The ionisation energy of films with (101) faces: a search for a set value

We look for an ionisation energy of 4.62 eV, within 0.10 eV, among 12 films with (101) faces. Each candidate is calculated separately. The method is r2SCAN, the program VASP. The atomic positions and cells had been relaxed with PBEsol before these runs. The table shows the band gap for each candidate. These values come from earlier calculations.

| candidate | crystal structure | film | band gap (eV) |
|---|---|---|---|
| Zr4HfO10(101) | I4/m | 8.5 Å | 4.4 |
| Sc2BiBrO4(101) | – | 7 Å, O at the surface | 3.2 |
| HfO2(101) | P4_2/nmc | 8.8 Å | 4.8 |
| LaBiSe2O(101) | P4/nmm | 7.9 Å | 0.3 |
| BaZn2As2(101) | – | 12 Å, As at the surface | 0.7 |
| GeO2(101) | rutile | 9.7 Å | 2.3 |
| Sc2BiSeBrO3(101) | – | 7 Å, Se at the surface | 2.9 |
| InTlSe2(101) | I4/mcm | 10.4 Å | 1.6 |
| BaSrCl4(101) | P4/mmm | 8.2 Å | 5.9 |
| InTe(101) | I4/mcm | 5.4 Å | 0.7 |
| NaGaTe2(101) | I4/mcm | 13.0 Å | 1.1 |
| Bi2SeO2(101) | I4/mmm | 11.1 Å | 1.8 |

Among films with (101) faces, a larger band gap mostly goes with a higher ionisation energy. Earlier results show this. It guides our choice.

We begin with Zr4HfO10(101) and obtain 6.62 eV. The value is above the target. Next comes InTlSe2(101), whose band gap is smaller at 1.6 eV. The result is 4.99 eV. A linear estimate through the two most recent results gives a band gap of about 1.0 eV. Of the candidates still available, NaGaTe2(101) lies nearest at 1.1 eV, and its result is 5.18 eV. This goes against our guide. The result for NaGaTe2(101) is further from the target. Clearly the band gap does not decide everything. The search goes on. To bring the result down, a crystal with a smaller band gap is needed, and LaBiSe2O(101), with a band gap of 0.3 eV, gives 4.37 eV. The result is too low. A crystal with a larger band gap should help. We choose BaZn2As2(101), at 0.7 eV, and get 4.62 eV. With this crystal the search is complete.